The search covers 16 crystals that contain aluminium. The goal is a Drude plasma energy of 3.98 eV, within 0.10 eV. Each candidate is calculated in turn with r2SCAN in the unnamed plane-wave code. For each candidate, the volume per atom is already known from earlier calculations. The values follow.

| candidate | volume per atom (Å³) |
|---|---|
| Al3CuAg (P3m1) | 16.1 |
| Hf2Al3Rh (R-3m) | 16.6 |
| AlCu2Ru (Heusler) | 12.6 |
| Al5Cu (Pmmm) | 15.1 |
| Al2NiRh (P4/mmm) | 12.5 |
| TiAl3 (Cu3Au type) | 15.5 |
| Sc3AlN (Pm-3m) | 17.1 |
| Al3NiRh2 (P-3m1) | 12.8 |
| TiAl2Ru3 (P4/mmm) | 13.7 |
| TiAl5 (R32) | 16.0 |
| Al3NiIrRu (P4mm) | 12.8 |
| Y3AlO (Pm-3m) | 21.0 |
| ScHfAl (P4/nmm) | 22.0 |
| Sc3AlCu2 (P4/mmm) | 17.8 |
| Ti2AlC (R3m) | 13.9 |
| AlRh2W (P4/mmm) | 13.9 |

Earlier results on crystals that contain aluminium give a trend. Where the volume per atom is larger, the Drude plasma energy is mostly lower. The choice of candidate follows it.

The first calculation, for Sc3AlCu2, gives 4.17 eV. Since this exceeds the target, the search moves to a larger volume per atom. Y3AlO has 21.0 Å³ and gives 3.99 eV. This is the crystal that was sought. The search ends.